Screening of crystals that contain palladium for a target maximum atomic spin moment

It was to be determined which of 9 crystals that contain palladium has a maximum atomic spin moment of 4.03 μB within 0.10 μB. Candidates were calculated one after the other using VASP 6.6.1 at the r2SCAN level. The calculations were based on structures relaxed in advance with PBE.

For each candidate, the density of states near the Fermi level was determined in earlier calculations. These values are listed in the following table.

| candidate | DOS within 0.2 eV of the Fermi level (states/eV per atom) |
|---|---|
| Ni5Pd (P-6m2) | 1.32 |
| Ni3Pd (Cu3Au type) | 1.31 |
| MnFe4Ni3Pd2 (P4mm) | 0.68 |
| Co3Pd (R-3m) | 0.91 |
| Ni3Pd (P4/mmm) | 1.34 |
| Fe4Pd (R-3m) | 0.63 |
| MnNi2Pd (P4mm) | 0.82 |
| Mn2Ni3Pd3 (P-4m2) | 0.61 |
| Fe3Pd2 (I4/mmm) | 0.64 |

In earlier results for crystals that contain palladium, candidates with a higher density of states near the Fermi level mostly showed a smaller maximum atomic spin moment. The search is directed accordingly.

1. The first candidate was Fe4Pd, for which a maximum atomic spin moment of 2.98 μB was obtained.
2. The value falls short of the target. Accordingly, Mn2Ni3Pd3, whose density of states near the Fermi level is lower at 0.61 states/eV per atom, was calculated next and yielded 4.02 μB.

This crystal meets the tolerance and is recorded as the result of the search, which required two runs.